The question here is which share of Pb replaced by Sn gives LaPb3 (Cu3Au type) a mean nearest-neighbour distance of 3.4383 Å, within 0.0070 Å, and we settled it with PBEsol calculations in VASP. Calculations are available only at 0, 33.3, 66.7 and 100 %, so the answer is limited to these settings.

The search began at 66.7 %, where the value is 3.3819 Å. The value is below the target, but a single run gives no direction, so we tried 33.3 % next and obtained 3.4183 Å. From a straight line through the two latest points, the target should lie at about 15 %. The closest setting, 0 %, gives 3.4514 Å. Since the target of 3.4383 Å lies between the results for 0 % and 33.3 %, which are neighbours among the available settings, and neither is within the tolerance, the search finds no suitable setting. The best is 0 % with 3.4514 Å. A straight line through both results meets the target near 13 %.